## Cadmium vacancies in crystals that contain sulfur: search for a crystal with the required defect formation energy

The objective was a defect formation energy of 4.02 eV, within 0.03 eV, from one of 9 cadmium vacancies in crystals that contain sulfur. Candidates were calculated one after another in VASP 6.6.1 with PBE. Values of maximum shift of a host atom for all candidates, taken from previous calculations, were as follows.

```
candidate    crystal structure                                               defect  max. shift of a host atom (Å)
Cd3SeS2                   P3m1  Cd vacancy (next to 1 S and 3 Se), cell of 23 atoms                          0.177
MgCdS2                    P3m1                         Cd vacancy, cell of 35 atoms                          0.102
Cd7Se2S5                   R3m           Cd vacancy (site 4 of 7), cell of 41 atoms                          0.111
Cd5HgTe3S3                  Pm           Cd vacancy (site 2 of 5), cell of 23 atoms                          1.235
ZnCd5Se5S                 P3m1           Cd vacancy (site 3 of 5), cell of 35 atoms                          0.238
MgZn2Cd3S6                  Cm           Cd vacancy (site 3 of 3), cell of 23 atoms                          0.152
Zn2CdS3                   P3m1           Cd vacancy (site 1 of 2), cell of 35 atoms                          0.235
Zn2Cd4Se3S3               P3m1           Cd vacancy (site 4 of 4), cell of 35 atoms                          0.134
MgZn2CdS4                 P3m1                         Cd vacancy, cell of 31 atoms                          0.180
```

The candidates were ordered using a trend found in earlier results for cadmium vacancies in crystals that contain sulfur: those with a larger maximum shift of a host atom mostly had a lower defect formation energy.

Run one was done for the Cd vacancy in Cd3SeS2 and gave 3.38 eV. To bring the value up, a smaller maximum shift of a host atom was needed. The Cd vacancy in Cd7Se2S5, at 0.111 Å, was calculated and returned 4.01 eV. With 4.01 eV, the Cd vacancy in Cd7Se2S5 was within tolerance, and the search ended after two runs.